Among 14 crystals of space group Pm that contain tin, I looked for one with a mean nearest-neighbour distance of 2.40 Å, within 0.03 Å. I calculated the mean nearest-neighbour distance with MACE-MPA-0 in MACE, one candidate at a time. The table below gives the known mean atomic mass of every candidate.

| candidate | mean atomic mass (u) |
|---|---|
| GeSn | 96 |
| TiSi2SnO8 | 29 |
| ZnSnS2 | 62 |
| ZrSi2SnO8 | 33 |
| Cu2AgPd3Sn2 | 99 |
| ZrSi4Sn3S2O14 | 35 |
| Cd3Ni2Pt2Sn3 | 120 |
| SiGe3Sn4 | 90 |
| HfSi2SnO8 | 40 |
| TiSiSn2O8 | 37 |
| Ni2Pd4GeSn2 | 95 |
| Si5Sn | 43 |
| MgZn3Sn2O8 | 42 |
| Mg2SiSnN4 | 31 |

The choice of candidates follows earlier results for crystals of space group Pm that contain tin: there, those whose mean atomic mass is higher mostly have a mean nearest-neighbour distance that is larger as well.

For the first candidate, MgZn3Sn2O8, I obtained 1.98 Å. To bring the value up, I turned to a crystal with a higher mean atomic mass. That was SiGe3Sn4, at 90 u, which gave 2.54 Å. Too high. I picked ZnSnS2 next, with a lower mean atomic mass of 62 u, and obtained 2.43 Å. The value is close enough to 2.40 Å, so this crystal is the one I wanted, found after three runs.